### Finding a target electron affinity among films with (11-20) faces

We look for an electron affinity of 4.57 eV, within 0.07 eV, among 11 films with (11-20) faces. Each candidate is calculated in turn with PBE+D3 in SIESTA. Here are the band gaps of all candidates, taken from earlier calculations.

<table>
<tr><th>candidate</th><th>crystal structure</th><th>film</th><th>band gap (eV)</th></tr>
<tr><td>ZnCdTeSe(11-20)</td><td>R3m</td><td>4.3 Å</td><td>2.239</td></tr>
<tr><td>CdHgSeS(11-20)</td><td>R3m</td><td>8.5 Å</td><td>1.217</td></tr>
<tr><td>ZnTe(11-20)</td><td>wurtzite</td><td>8.7 Å</td><td>2.309</td></tr>
<tr><td>GaAgBrN(11-20)</td><td>R3m</td><td>6.7 Å</td><td>0.923</td></tr>
<tr><td>MgZnTe2(11-20)</td><td>P3m1</td><td>6.6 Å</td><td>2.571</td></tr>
<tr><td>Cd2PI(11-20)</td><td>R3m</td><td>6.5 Å</td><td>1.642</td></tr>
<tr><td>MgZn3CdSe5(11-20)</td><td>R3m</td><td>6.1 Å</td><td>2.224</td></tr>
<tr><td>NaBiS2(11-20)</td><td>R-3m</td><td>4.0 Å</td><td>2.264</td></tr>
<tr><td>CdHgTeS(11-20)</td><td>R3m</td><td>6.6 Å</td><td>1.223</td></tr>
<tr><td>MgZnSe2(11-20)</td><td>R3m</td><td>6.2 Å</td><td>2.432</td></tr>
<tr><td>BaAg2S2(11-20)</td><td>P-3m1</td><td>8.8 Å</td><td>1.283</td></tr>
</table>

In previous results for films with (11-20) faces, the electron affinity is mostly smaller when the band gap is larger. That trend guides which candidate to try.

For NaBiS2(11-20), the first candidate, the result is 2.38 eV.

Too low, so a smaller band gap is wanted next. GaAgBrN(11-20), with 0.923 eV, gives 4.77 eV.

A linear estimate through the last two points gives a band gap of about 1.035 eV. The remaining crystal closest to that is CdHgSeS(11-20), at 1.217 eV. It comes out at 4.54 eV.

The result is within the tolerance. This is the crystal we were searching for.